I looked for the biaxial strain in the (001) plane that brings the in-plane stress of Zn2SnPb (Pm) to 0.7 GPa, within 0.1 GPa, using PBE in VASP and trying one setting after another. The settings open to us are -2, -1, +1 and +2 %, and no other values can be run.

The first setting was -1 %, with a result of -0.8 GPa. Since the value was too low and more stretching needs more tensile stress, the sensible next step was +2 %. It gave 1.0 GPa. I then tried +1 %, between -1 % and +2 %, since the target lies between the results at those two settings. The result was 0.7 GPa. Since this lies within the tolerance, the search was complete after three runs.